Which of these 9 crystals that contain chlorine reaches a minimum direct gap of 7.6 eV (within 0.1 eV)? We check one candidate after another with G0W0@PBE calculations in ABINIT. We relaxed the structures with PBEsol first and then ran the calculations on them. We already have the mean atomic mass for each candidate, so we list it here:

<table>
<tr><th>candidate</th><th>structure</th><th>mean atomic mass (u)</th></tr>
<tr><td>RbCl</td><td>rock salt</td><td>60</td></tr>
<tr><td>CsRbCl2</td><td>P4/mmm</td><td>72</td></tr>
<tr><td>CsPbCl3</td><td>cubic perovskite</td><td>89</td></tr>
<tr><td>SrCl2</td><td>Pnnm</td><td>53</td></tr>
<tr><td>CsKHCl</td><td>P4mm</td><td>52</td></tr>
<tr><td>KCl</td><td>CsCl type</td><td>37</td></tr>
<tr><td>Sr2H2BrCl</td><td>P4mm</td><td>49</td></tr>
<tr><td>RbInBrCl</td><td>P4mm</td><td>79</td></tr>
<tr><td>SrCl2</td><td>fluorite</td><td>53</td></tr>
</table>

In earlier results for crystals that contain chlorine, the crystals with a smaller minimum direct gap were mostly the ones with a higher mean atomic mass, so we use the mean atomic mass to guide the search.

First up is SrCl2 (Pnnm), with a minimum direct gap of 8.0 eV. Too high, so the next candidate should have a higher mean atomic mass. We take RbCl (60 u) and get 7.9 eV. A linear estimate based on the last two results lands at a mean atomic mass of about 81 u. The nearest remaining candidate, RbInBrCl (79 u), gives 4.4 eV. To bring the value up, we choose a crystal with a lower mean atomic mass, namely CsRbCl2 (72 u). The result is 7.6 eV. The result falls inside the tolerance, so this crystal is the one we were after.